The question considered is which strain along a shortest lattice vector under uniaxial stress brings the mean nearest-neighbour distance of Ga6TeSe2S3 (single layer) to 2.4174 Å, with a tolerance of 0.0006 Å. It is answered by PBEsol calculations in GPAW. Calculations are available only at the following settings: -1.6, -0.8, 0, +0.8 and +1.6 %.

A first calculation at 0 % gives 2.4278 Å. As stretching a crystal usually moves its atoms apart, and the value obtained so far was too high, the search continued with -0.8 %. The result was 2.4230 Å. A straight line through the last two runs reaches the target at about -1.73 %. The nearest available setting is -1.6 %, which gives 2.4172 Å. The result is close enough to 2.4174 Å, so no further runs are needed. The search took three runs.

For reference, every run described above is collected in the table below, in chronological order.

| strain (%) | mean nearest-neighbour distance (Å) |
|---|---|
| 0 | 2.4278 |
| -0.8 | 2.4230 |
| -1.6 | 2.4172 |